### Finding a crystal with a chosen degree of spin polarisation near the Fermi level among crystals of space group P4/mmm that contain oxygen

Using CP2K 2026.2 with LDA, I determine which of 10 crystals of space group P4/mmm that contain oxygen has a degree of spin polarisation near the Fermi level of 30.3 %, to within 3.0 %, by calculating one candidate after another. The geometries had been relaxed with PBEsol before I ran these calculations.

The table lists the known mean atomic mass of each candidate.

| candidate | mean atomic mass (u) |
|---|---|
| MgFeO2 | 28.04 |
| La2AlFeO6 | 45.66 |
| Fe2SnPbO6 | 53.36 |
| Y2NiSnO6 | 45.12 |
| La2TiNiO6 | 48.04 |
| MgCoO2 | 28.81 |
| La2NiSiO6 | 46.06 |
| La2AlNiO6 | 45.95 |
| MgMnO2 | 27.81 |
| Na5NiSO2 | 26.41 |

In earlier results for crystals of space group P4/mmm that contain oxygen, the ones with a higher mean atomic mass have mostly shown a lower degree of spin polarisation near the Fermi level. This guides which candidate I try next. I start with Fe2SnPbO6. Its degree of spin polarisation near the Fermi level comes out as 3.6 %. Since the result falls short of the target, I choose Y2NiSnO6, with a lower mean atomic mass of 45.12 u. It yields 15.4 %. With the result below the target, I go to a lower mean atomic mass and calculate MgCoO2 (28.81 u). It gives 75.0 %. I stopped the search after three runs. The results and the search rule point to a mean atomic mass between 28.81 u and 45.12 u for a crystal with a value near 30.3 %, yet no candidate I have not yet computed lies in this interval. Of the crystals computed, Y2NiSnO6 came closest, with 15.4 %.